This run series determines the biaxial strain in the (001) plane at which the minimum direct gap of NbAlPb2O6 (P4/mmm) reaches 1.010 eV, within 0.009 eV. Each run is a PBE calculation in VASP. Only the settings -1, 0, +1 and +2 % are available for runs.

Run one uses 0 %. It yields 0.934 eV. The result lies below the target. The direction of change is not yet known. The next run, at +2 %, gives 0.821 eV.

A linear estimate from the last two runs puts the target near -1.3 %. The closest setting that can be used is -1 %. It gives 1.005 eV. The result matches the target of 1.010 eV within the tolerance. No further runs are needed.